Here the task is to find, among 13 crystals that contain lead, a crystal whose volume per atom is 15.135 Å³, with a tolerance of 0.500 Å³. Each candidate is calculated separately with PBEsol, running the unnamed code. For every candidate the mean atomic mass is known in advance, as the following table shows.

| candidate | structure | mean atomic mass (u) |
|---|---|---|
| HfPb2 | Cmcm | 197.63 |
| Si4PbC5 | R3m | 37.96 |
| MgSn2Pb2Se5 | Imm2 | 107.10 |
| Ba3SrZr2Pb2O12 | I4mm | 64.42 |
| Sn9Pb3O16 | C222 | 69.50 |
| PbTe | rock salt | 167.40 |
| TaNbPb2S4 | P-6m2 | 102.06 |
| ZnPbS2 | R-3m | 84.17 |
| InRuPb | Imma | 141.03 |
| Pb3Se2S | C2/m | 135.27 |
| LaNbPb2O6 | Pmm2 | 74.22 |
| CsPbF3 | cubic perovskite | 79.42 |
| NaAuPb | Fmmm | 142.39 |

Among crystals that contain lead, a higher mean atomic mass has mostly gone with a larger volume per atom in earlier results, so I let that steer the search.

The first candidate is Pb3Se2S. It gives 27.482 Å³. That is too high, so I turn to a crystal with a lower mean atomic mass: Si4PbC5, at 37.96 u. It gives 11.712 Å³. Drawing a straight line through the two latest points, I expect the target at a mean atomic mass of about 59.08 u. I take Ba3SrZr2Pb2O12, at 64.42 u, the nearest one left, and obtain 14.966 Å³. That meets the target 15.135 Å³ within the tolerance, so the search ends with this crystal.